We search 13 crystals that contain aluminium for one with a maximum zone-centre phonon frequency without LO shift of 482 cm⁻¹, within 10 cm⁻¹, and calculate each candidate in turn with rVV10 in VASP 6.6.1. For each candidate, we already know the mean nearest-neighbour distance from previous calculations. The table collects these values.

```
candidate  structure  mean nearest-neighbour distance (Å)
AlGa          P4/mmm                                 2.90
Al4TeSeS2       P3m1                                 2.47
Al2SbAs          R3m                                 2.56
YAlN2         P4/mmm                                 2.31
ScAlN2        P4/mmm                                 2.18
MgAl2Se4        R-3m                                 2.43
Al4Ni3Ru      P4/mmm                                 2.53
Zn2Al2Se5      P-3m1                                 2.49
Al4Ni3Rh      P4/mmm                                 2.52
Al2Cd2Se5      P-3m1                                 2.54
Ca2Al2Se5      P-3m1                                 2.56
Mg2Al2Se5      P-3m1                                 2.50
TiAl3         I4/mmm                                 2.71
```

For crystals that contain aluminium, earlier results link a larger mean nearest-neighbour distance to a lower maximum zone-centre phonon frequency without LO shift in most cases, and we pick candidates accordingly. Our first calculation, for AlGa, yields 226 cm⁻¹. Since the value is too low, we try Al4TeSeS2, which has a smaller mean nearest-neighbour distance (2.47 Å). It gives 446 cm⁻¹. From the last two points, a straight line gave about 2.40 Å for the mean nearest-neighbour distance at the target. MgAl2Se4, with 2.43 Å, was nearest among those left and gave 449 cm⁻¹. This is too low, so we move to a crystal with a smaller mean nearest-neighbour distance: YAlN2, with 2.31 Å. It gives 587 cm⁻¹. This search finds no match. Going by the results and the rule that guides the search, the wanted mean nearest-neighbour distance lies between 2.31 Å and 2.43 Å. None of the candidates we have not yet tried fall in that window. The best result remains MgAl2Se4's, at 449 cm⁻¹.